Our aim was to identify, among 11 sheets that contain sulfur, a crystal with an electron affinity of 5.112 eV to within 0.040 eV. Each candidate's electron affinity was calculated in turn with HSEsol in VASP. All calculations start from structures that had previously been relaxed with PBE+D3(BJ).

The band gap of each candidate is known from earlier calculations and is listed in the table below.

```
candidate	form	band gap (eV)
ZrHfS4	2 layers	1.7
HfTiS4	single layer	1.1
BiSbS3	2 layers	1.3
SnS2	parallel, S over S	2.2
GaInS2	2 layers	2.4
PtS2	4 layers	0.9
ZrSnS4	single layer	1.0
ScBiS3	single layer	2.8
TaReS4	single layer	1.9
In2SeS	2 layers	2.0
SnSeS	2 layers	1.4
```

Within sheets that contain sulfur, earlier results show the band gap and the electron affinity moving in opposite directions for the most part, with a larger band gap mostly meaning a smaller electron affinity, and this informed the order of the search.

For GaInS2, the first candidate, the electron affinity turned out to be 4.377 eV. With the value below the target, we moved to SnSeS, whose band gap of 1.4 eV is smaller, and found 5.094 eV. The target of 5.112 eV is therefore met by SnSeS, with a value of 5.094 eV, and two runs were needed to find it.